For Pb2SeS (P4/mmm), we look for the pressure that brings the lattice parameter a to 4.306 Å, to within 0.006 Å, using SevenNet-0 calculations in SevenNet. Runs can be done only at 0, 1, 2, 3 and 4 GPa, and at no other settings.

At 0 GPa, the first result is 4.324 Å. So far the result is too high, and pressure usually shortens the lattice parameters. That points to 2 GPa, and the run there gives 4.268 Å. Using a straight line through the two latest runs, the estimate is about 0.6 GPa. The nearest setting available is 1 GPa. Result: 4.294 Å. None of the available settings works. Results for 0 GPa and 1 GPa lie on either side of 4.306 Å, and there is no setting in between. Of the two, 1 GPa is closer at 4.294 Å, and a straight-line estimate reaches 4.306 Å at about 0.6 GPa.